### Tuning the density of states near the Fermi level of Nb (bcc) through the share of Nb replaced by Ag

Using PBEsol in Elk, we search for the share of Nb replaced by Ag that gives Nb (bcc) a density of states near the Fermi level of 1.4 states/eV per atom, within 0.1 states/eV per atom. The crystal structures had been relaxed with r2SCAN before these calculations. The choice is limited to 0, 25, 75 and 100 %, because runs were possible only at these settings.

A first run at 75 % results in 0.5 states/eV per atom.

Too low so far, and with only one run the direction is not known. A second run at 100 % gives 0.3 states/eV per atom.

This moved away from the target, so we go to the other side, to 25 %, which gives 1.0 states/eV per atom.

This moved toward the target without reaching it, so we go further to 0 %, which gives 1.4 states/eV per atom.

This meets the target within the tolerance, which ended the search.

The runs described so far are summarised below in the order in which they were made.

| share replaced (%) | DOS within 0.4 eV of the Fermi level (states/eV per atom) |
|---|---|
| 75 | 0.5 |
| 100 | 0.3 |
| 25 | 1.0 |
| 0 | 1.4 |